Among 10 crystals that contain nickel, one with a minimum optical phonon frequency of 195 cm⁻¹ within 4 cm⁻¹ is sought. r2SCAN calculations in the unnamed plane-wave code treat one candidate at a time. The mean atomic mass is already known for each candidate:

| candidate | structure | mean atomic mass (u) |
|---|---|---|
| NiAuO2 | R-3m | 71.9 |
| NbAl2Ni | I4/mmm | 51.4 |
| NiCuO2 | R-3m | 38.6 |
| In2Ni | P4/mmm | 96.1 |
| CoNiSe2 | R-3m | 68.9 |
| NiCu2 | I4/mmm | 61.9 |
| NiRuSi | half-Heusler | 62.6 |
| Ni3SeO6 | R3 | 35.1 |
| Al4Ni3Ru | P4/mmm | 48.1 |
| Ni3S2 | R32 | 48.0 |

Earlier results for crystals that contain nickel show that those with a higher mean atomic mass mostly have a lower minimum optical phonon frequency. This trend guides the choice of candidates, and it applies only to crystals that contain nickel.

A first calculation for NiAuO2 yields 127 cm⁻¹.

Below target, so a lower mean atomic mass is needed. Ni3S2, at 48.0 u, gives 193 cm⁻¹.

The search stops here, since this crystal meets the target. Total: two runs.